Lattice parameter c of Al4Te2SeS (P3m1) as a function of pressure

This section records a search for the pressure at which the lattice parameter c of Al4Te2SeS (P3m1) equals 16.2843 Å to within 0.0300 Å. All runs used PBE+D3(BJ) in VASP 6.6.1. My runs can be set up at 0, 0.5, 1 and 2 GPa and nowhere else.

I started at 0 GPa, which gives 16.4635 Å. The current value is too high. From physics, pressure usually shortens the lattice parameters. The next setting is therefore 1 GPa, and there the value is 16.1437 Å.

The linear estimate from the last two runs is about 0.56 GPa. I used 0.5 GPa, the nearest setting available, and it gives 16.2862 Å. That result lies close enough to the target of 16.2843 Å, and the search stops after three runs.

The table below records every run, in the order in which I performed them.

```
pressure (GPa)    c (Å)
0               16.4635
1               16.1437
0.5             16.2862
```